Candidates are taken from 10 crystals that contain tantalum and calculated one by one with UPET at the PET-OMat-S level, until one has a formation energy within 0.0400 eV/atom of -0.1716 eV/atom. Earlier calculations give the following mean nearest-neighbour distance for each candidate.

| candidate | structure | mean nearest-neighbour distance (Å) |
|---|---|---|
| Ti5TaSi2C4 | P-3m1 | 2.222 |
| TaAl2Pt | Pmc2_1 | 2.745 |
| Ti2TaAl2W3 | C2 | 2.585 |
| HfTa2NbN4 | Pmm2 | 2.237 |
| Ta3NbV2N6 | P-6 | 2.060 |
| Ta4Co4NiRu | P4/mmm | 2.607 |
| ZrTaCN | P4/mmm | 2.259 |
| TaSnS2 | P6_3/mmc | 2.582 |
| ZrTaNb2N4 | P4mm | 2.227 |
| HfTaSi | P3_212 | 2.816 |

The choice of the next candidate follows a trend seen in earlier results for crystals that contain tantalum: a larger mean nearest-neighbour distance mostly comes with a higher formation energy. The search starts with Ti5TaSi2C4, which gives -0.8474 eV/atom. Too low. Next candidate with a larger mean nearest-neighbour distance: Ta4Co4NiRu (2.607 Å), result -0.1540 eV/atom. This crystal is the one that was looked for.